This section records a search for the strain along [010] under uniaxial stress that brings the volume per atom of CsCuBrCl2 (Cmcm) to 27.23 Å³, with a tolerance of 0.01 Å³. All runs use PBEsol in the unnamed code. Calculations are available only at the following settings: 0, +0.5, +1 and +1.5 %.

The first setting tried is +0.5 %, and the value there is 27.05 Å³. As the result to date is too low, and because stretching a crystal usually gives it more volume, the search moves to +1.5 %. This gives 27.23 Å³. This value is acceptable, being within the tolerance, and the search concludes with two runs in all.